Which of 10 tin-doped crystals has a substitution energy of 7.4 eV, within 0.2 eV? We calculate the substitution energy one candidate at a time with r2SCAN+D3(BJ)-ATM in the unnamed plane-wave code.

Values of the distance to the site's neighbours from earlier calculations are available for all candidates and appear in the table that follows.

```
candidate  crystal structure                                                               defect  mean distance to neighbours (Å)
GeO2                    Pbcn                                           Sn-doped, cell of 24 atoms                            2.022
ZrO2                P4_2/nmc                                           Sn-doped, cell of 48 atoms                            2.014
InSe                     R3m                                           Sn-doped, cell of 28 atoms                            2.781
Zn2PN3                Cmc2_1                                           Sn-doped, cell of 36 atoms                            2.007
Na3VO4                 I-42m                                           Sn-doped, cell of 32 atoms                            1.952
PdBi2                 I4/mmm  Sn-doped, −1.2% biaxial strain in the (001) plane, cell of 27 atoms                            3.364
RuP3                     P-1                                           Sn-doped, cell of 48 atoms                            2.443
Mg2TaN3                 C2/m                                           Sn-doped, cell of 36 atoms                            2.179
Si4GeC3                 Amm2                                           Sn-doped, cell of 32 atoms                            2.432
Sc4In3N7                C2/m                                           Sn-doped, cell of 28 atoms                            2.228
```

Previous results for tin-doped crystals suggest that their substitution energy mostly falls as the distance to the site's neighbours rises, being lower where the distance to the site's neighbours is larger. This relation guided which candidates were tried.

1. The search starts with Sn-doped Mg2TaN3, for which the substitution energy is 5.9 eV.
2. To raise the result, we choose a crystal with a smaller distance to the site's neighbours, Sn-doped Na3VO4 at 1.952 Å, which gives 7.3 eV.

That places it within the tolerance, and the search concludes after two runs.